# TiSiO4 (P2): density against biaxial strain in the (100) plane

For TiSiO4 (P2), the density is to be brought to 2.405 g/cm³ within 0.010 g/cm³ by choosing the biaxial strain in the (100) plane. Runs use MACE-MPA-0 in MACE 0.3.16. Calculations are limited to -3, -1.5, 0, +1.5 and +3 %.

The search begins at +3 %, which gives 2.287 g/cm³. So far the result is too low. It is known that stretching a crystal usually lowers its density. The search therefore moves to +1.5 %, which gives 2.341 g/cm³. On a linear estimate the target lies at about −0.3 %. The nearest setting that can be used is 0 %. It gives 2.401 g/cm³. This is close enough, and the search ends.